Using Quantum ESPRESSO with PBEsol, runs for SiGeO4 (C2/m) at different values of pressure are made until the minimum direct gap comes within 0.010 eV of 3.247 eV. Runs can be done at 0, 1.5, 3 and 6 GPa only.

Starting point 0 GPa yields 2.956 eV. Since the opening run already used the extreme setting and fell short, the search can only move one way from here. Running 1.5 GPa next: 3.029 eV. The target should fall at about 6.0 GPa, going by a straight line through the last two runs. 6 GPa is the nearest available choice and gives 3.241 eV. This meets the tolerance. Search finished.

Runs so far, in chronological order:

```
pressure (GPa)  minimum direct gap (eV)
0                                 2.956
1.5                               3.029
6                                 3.241
```